Tuning the in-plane stress of WP2 (C2/m) by varying the biaxial strain in the (100) plane

I wanted to know at which biaxial strain in the (100) plane the in-plane stress of WP2 (C2/m) would come to -6.7 GPa, within 0.7 GPa. This was worked out with PET-OMat-S calculations in UPET 0.3.1. The only settings at which runs could be carried out were -2, -1, +1 and +2 %.

The first run, at -1 %, gave -3.2 GPa. At this point the value was too high. From physics, more stretching needs more tensile stress. Following this, -2 % was run next and gave -6.8 GPa. This was within the tolerance of the target, so the search ended. From an interpolation between the runs, exactly -6.7 GPa would be reached at about -1.97 %.